The task is to find, among 9 films with (001) faces, a crystal whose ionisation energy is 7.2 eV within 0.1 eV. Each candidate is calculated in turn with PBEsol, using Quantum ESPRESSO.

The table below gives the band gap of each candidate, taken from earlier calculations.

```
candidate       crystal structure                    film  band gap (eV)
Mg2ZnO3(001)                 C2/m                  17.0 Å          2.026
Zr3Hf2O10(001)                  –  8 Å, Hf at the surface          3.209
CsReO4(001)              I4_1/amd                  11.0 Å          4.237
AlGaO3(001)                  C2/m                  11.1 Å          1.915
La2SO6(001)                  C2/c                  11.9 Å          3.957
Ca3AsN(001)                  Pnma                  13.3 Å          0.522
Ti3V2O10(001)                   –   7 Å, V at the surface          0.230
ScTaO4(001)                  P2/c                   7.7 Å          3.030
CaSe(001)               rock salt                  14.7 Å          1.999
```

Among films with (001) faces, a larger band gap has mostly gone with a higher ionisation energy in earlier results, and this guides which candidate to try.

1. The first candidate is CaSe(001), whose ionisation energy comes out at 4.8 eV.
2. Since the value is too low, we choose CsReO4(001), with a larger band gap of 4.237 eV, and obtain 7.5 eV.
3. Drawing a straight line through the two most recent results, we expect the target near a band gap of 3.988 eV. The closest remaining candidate is La2SO6(001), at 3.957 eV, which yields 4.9 eV.

After three runs, the position is as follows. The search rule and the values already obtained place the wanted band gap between 3.957 eV and 4.237 eV, yet no remaining candidate lies within those limits. The nearest we came was CsReO4(001), with 7.5 eV.